At which biaxial strain in the (0001) plane does the volume per atom of Hf3N2 (R3m) reach 13.60 Å³, within 0.02 Å³? This is answered here by calculations with PBEsol in CP2K. For reference, the available settings are -0.75, 0, +0.75 and +1.5 %, and no others.

At -0.75 %, the first calculation yields 13.47 Å³. The value so far is too low. Since stretching a crystal usually gives it more volume, the next run moves to +0.75 %, which gives 13.74 Å³. A linear estimate from the last two runs puts the target near -0.03 %. The closest setting that can be used is 0 %, and it gives 13.61 Å³. This lies within the tolerance, so the search ends after three runs.

Below, the runs described in this text are set out in the order they were done.

```
strain (%)  volume per atom (Å³)
-0.75                      13.47
0.75                       13.74
0                          13.61
```